I looked for a crystal among 10 crystals that contain calcium with an effective electron mass of 0.47 mₑ within 0.03 mₑ, calculating one candidate at a time with r2SCAN in VASP. For each candidate, the band gap is known from previous calculations:

```json
[
  {"candidate": "Ca3HfTiO7", "structure": "I4mm", "band gap (eV)": 2.178},
  {"candidate": "CaTiO3", "structure": "Pnma", "band gap (eV)": 2.839},
  {"candidate": "Ca3Mg5C16", "structure": "Fmmm", "band gap (eV)": 2.273},
  {"candidate": "SrCaPt2O6", "structure": "P-6m2", "band gap (eV)": 1.905},
  {"candidate": "CaMoPb2O6", "structure": "Fm-3m", "band gap (eV)": 2.098},
  {"candidate": "Ca4CBr4", "structure": "I4/mmm", "band gap (eV)": 0.502},
  {"candidate": "Ca2ZrSnO6", "structure": "I4/m", "band gap (eV)": 4.864},
  {"candidate": "CaZn3O4", "structure": "R3m", "band gap (eV)": 1.437},
  {"candidate": "SrCa2Sb2", "structure": "P-3m1", "band gap (eV)": 1.543},
  {"candidate": "Ca4Cl5F3", "structure": "P-43m", "band gap (eV)": 5.782}
]
```

Earlier results for crystals that contain calcium show that those with a larger band gap mostly have a larger effective electron mass. I used this to choose the candidates. I started with CaZn3O4. Its effective electron mass comes out as 0.25 mₑ. Too low. I moved to a larger band gap with Ca3Mg5C16 (2.273 eV), which gives 0.47 mₑ. Ca3Mg5C16 meets the target with 0.47 mₑ, after two runs.